# The density of MoB (Cmcm) as a function of biaxial strain in the (100) plane, with a search for a target value

Here I determine, with MACE-MPA-0 calculations in MACE, the biaxial strain in the (100) plane at which MoB (Cmcm) has a density of 8.29 g/cm³ within 0.02 g/cm³. Runs were possible only at 0, +1.2, +2.4 and +3.6 %, so the answer is limited to these settings.

The run at 0 % comes first and gives 8.53 g/cm³. Because stretching a crystal usually lowers its density and the current value is too high, the next setting to try is +1.2 %. It gives 8.41 g/cm³. The last two runs, joined by a straight line, point to about +2.4 %. I take +2.4 % as the nearest setting and obtain 8.29 g/cm³. It meets the target of 8.29 g/cm³ within the tolerance, so I made no further runs.